For ZrSi2 (Fddd), the question is which biaxial strain in the (001) plane gives a volume per atom of 15.42 Å³, to within 0.08 Å³. It is answered with PBEsol calculations in VASP. The available settings are limited to -3, -1.5, 0, +1.5 and +3 %.

The first run, at 0 %, gives 16.21 Å³. With the result too high and given that stretching a crystal usually gives it more volume, the search moves to -3 %: 15.38 Å³. The result is close enough to the target, and no further runs are needed.